### Screening sheets that contain bromine by band gap

Among 15 sheets that contain bromine, I want one whose band gap is 1.537 eV, within 0.100 eV. I run PBE in VASP, one candidate after another. The mean nearest-neighbour distance of every candidate is already known from earlier calculations. I list them here.

<table>
<tr><th>candidate</th><th>mean nearest-neighbour distance (Å)</th></tr>
<tr><td>ZnGeBr6</td><td>2.54</td></tr>
<tr><td>CrAlBr6</td><td>2.52</td></tr>
<tr><td>MgSnBr6</td><td>2.67</td></tr>
<tr><td>VBrO</td><td>2.15</td></tr>
<tr><td>VBrN</td><td>2.17</td></tr>
<tr><td>Sb2As2I6Br5Cl</td><td>2.62</td></tr>
<tr><td>CrNiBr6</td><td>2.48</td></tr>
<tr><td>BiSbI5Br</td><td>2.99</td></tr>
<tr><td>NbBrN</td><td>2.29</td></tr>
<tr><td>TaBrN</td><td>2.29</td></tr>
<tr><td>ZrHfBi2Br2</td><td>2.85</td></tr>
<tr><td>SbAsI3BrCl2</td><td>2.55</td></tr>
<tr><td>SnPbBr4</td><td>3.04</td></tr>
<tr><td>Y2C2IBr</td><td>2.22</td></tr>
<tr><td>GeBrN</td><td>2.18</td></tr>
</table>

My choice follows earlier results for sheets that contain bromine, in which the band gap is mostly larger where the mean nearest-neighbour distance is larger.

Starting with MgSnBr6: 2.065 eV.

Too high. Moving to a smaller mean nearest-neighbour distance, the next choice is ZnGeBr6 (2.54 Å), which yields 1.464 eV.

This crystal fits, which ends the search.